# Reaching a chosen band gap in Ga4SbAs2P (P-42m) by adjusting the biaxial strain in the (001) plane

Using VASP at the LAK level, we search for the biaxial strain in the (001) plane that brings the band gap of Ga4SbAs2P (P-42m) to 0.44 eV within 0.02 eV. Crystal structures were relaxed beforehand with PBE. Runs are available at 0, +1, +2 and +3 % and at no intermediate values.

At 0 %, the initial calculation yields 0.69 eV. An initial calculation at the limit of the range gave a value above the target. Only settings in one direction are therefore left, and +2 % follows with 0.44 eV. With 0.44 eV at +2 %, the target of 0.44 eV is reached in two runs.